A search over strain along [0001] under uniaxial stress for a target mean nearest-neighbour distance of Ta4Fe2IrOs (R-3m)

This section searches for the strain along [0001] under uniaxial stress that brings the mean nearest-neighbour distance of Ta4Fe2IrOs (R-3m) to 2.694 Å, within 0.006 Å. All runs use PBE in the unnamed plane-wave code. We can only run the calculations at -3.6, -2.4, -1.2 and 0 %.

We start at 0 % and obtain 2.712 Å. The current value is too high, and stretching a crystal usually moves its atoms apart. The next setting is therefore −2.4 %. It returns 2.650 Å. The last two runs suggest, by a straight line, that the target lies at about −0.7 %. We therefore run at −1.2 %, the closest available choice, and get 2.683 Å. The target of 2.694 Å lies between the results for −1.2 % and 0 %, two neighbouring settings, but neither result falls within the tolerance. The closest is −1.2 %, with 2.683 Å. A straight line between the two results reaches the target at about −0.7 %.

To keep track of the steps, the table below sets out every run in the order in which it happens.

| strain (%) | mean nearest-neighbour distance (Å) |
|---|---|
| 0 | 2.712 |
| −2.4 | 2.650 |
| −1.2 | 2.683 |